Aim: the biaxial strain in the (001) plane that brings the volume per atom of ScGa3O6 (Cm) to 11.13 Å³, within 0.03 Å³. Method: PBE in CP2K. The set of settings I can compute is fixed to -3.6, -2.4, -1.2 and 0 %, and no other setting can be checked.

At 0 %, the first calculation yields 11.66 Å³.

The last run left the value too high. Given that stretching a crystal usually gives it more volume, the next setting should be -1.2 %. With it I get 11.47 Å³.

A straight line through the last two runs reaches the target at about -3.3 %. The nearest available setting is -3.6 %, which gives 11.11 Å³.

The result lies within the tolerance. I end the search after three runs.